Selecting from crystals that contain oxygen by elastic constant C12

Among 12 crystals that contain oxygen, one with an elastic constant C12 of 160 GPa (tolerance 5 GPa) is sought. Candidates are calculated one after the other with SevenNet-0 in SevenNet 0.13.0. The table below gives the volume per atom of the candidates, as obtained in earlier calculations.

| candidate | structure | volume per atom (Å³) |
|---|---|---|
| CaHgSO | P6_3mc | 20.5 |
| CaOsTeO2 | P4/mmm | 18.1 |
| HfZnO3 | R-3 | 11.9 |
| Sr2ZrSnO6 | P4mm | 14.4 |
| Hf2SiGeO8 | I-4 | 10.2 |
| Ba3Sn2O7 | I4/mmm | 16.1 |
| ScAlO3 | R3c | 10.1 |
| BaFeCO2 | P4/mmm | 13.3 |
| Na2NbSbO6 | Fm-3m | 12.7 |
| Tl2O3 | R-3c | 15.1 |
| MnSiO3 | R-3 | 9.9 |
| ZnGeO3 | R-3 | 10.4 |

For crystals that contain oxygen, previous results indicate that the elastic constant C12 is mostly lower where the volume per atom is larger. This trend is used to choose candidates. The search begins with BaFeCO2. Its calculated elastic constant C12 is 116 GPa. The result lies below the target. We therefore move to a smaller volume per atom and calculate ZnGeO3 (10.4 Å³), which yields 153 GPa. Following a straight line through the last two results, the target should lie near a volume per atom of 9.9 Å³. The closest remaining candidate, MnSiO3 at 9.9 Å³, gives 163 GPa. This crystal is the one sought, and the search ends with three runs in total.